I tried to determine the biaxial strain in the (0001) plane at which BaZrNi10 (P6/mmm) reaches an in-plane stress of −4.0 GPa, allowing a deviation of 0.6 GPa. All runs were done with PBE in Quantum ESPRESSO 7.5. My calculations are limited to the settings -2, -1, +1 and +2 %.

For a starting point I chose +2 %. This gave 4.5 GPa.
Because more stretching needs more tensile stress, and my value was too high, I tried +1 % next and obtained 2.3 GPa.
A linear estimate from the last two runs put the target at about −1.9 %. I could not use that value exactly, so I ran −2 % instead and obtained −5.8 GPa.
The straight line through the two most recent points meets the target at about −1.3 %, so I chose −1 % as the nearest possible setting. This gave −2.7 GPa.
So the search ended here. The settings −2 % and −1 % are next to each other, and their results bracket −4.0 GPa without either being close enough. I report −1 % as the closest, with −2.7 GPa. Drawing a straight line between the two results, I estimate that the target would be reached at about −1.4 %.

The table below lists all of my runs in the order I made them.

```
strain (%)  in-plane stress (GPa)
2                             4.5
1                             2.3
−2                           −5.8
−1                           −2.7
```